Lattice parameter a of TiSiP2I2 (Pm) as a function of pressure

At which pressure does the lattice parameter a of TiSiP2I2 (Pm) equal 6.2745 Å, within 0.0200 Å? The question is answered by r2SCAN+D3(BJ) calculations in GPAW 26.7.0. No settings other than 0, 0.5, 1 and 2 GPa are accessible to calculation.

The first run, at 0 GPa, gives 6.4979 Å.

At this stage the result was too high. It is known that pressure usually shortens the lattice parameters. Accordingly, the search moved to 1 GPa, where the calculated value was 6.2867 Å. The target of 6.2745 Å is reached at 1 GPa, with a value of 6.2867 Å. This completes the search after two runs.